# The lattice parameter c of Si3Ge (P3m1) as a function of pressure

At which pressure does the lattice parameter c of Si3Ge (P3m1) reach 18.979 Å, within 0.030 Å? We answer this with SevenNet-l3i5 calculations in SevenNet. The calculations can be set up for the following settings and no others: 0, 2, 4 and 8 GPa.

We start at 0 GPa and obtain 19.284 Å. It is known that pressure usually shortens the lattice parameters. The value so far is too high, so the next run uses 2 GPa, with a result of 19.130 Å.

From the last two runs, a linear estimate gives roughly 4.0 GPa. The nearest setting is 4 GPa, with a result of 18.995 Å. This falls within the tolerance. The search is complete after three runs.